# Finding the pressure that gives Si (diamond) the wanted bulk modulus

At what pressure does the bulk modulus of Si (diamond) come to 112 GPa, within 2 GPa? This is settled by calculations with UPET using PET-OMAD-S. Only the settings 0, 2, 4, 6 and 8 GPa are accessible to the calculations, which restricts the comparison to these points.

A calculation at 0 GPa provides the starting value of 88 GPa. A value that is too low at the very end of the range leaves only the settings on one side to be tried, and the search accordingly moved to 2 GPa, where the result was 96 GPa.

Linear estimation from the two most recent results places the target near 6.0 GPa. The closest setting on offer is 6 GPa, where the result is 113 GPa. The result is therefore close enough to the target, and the search concluded after three runs.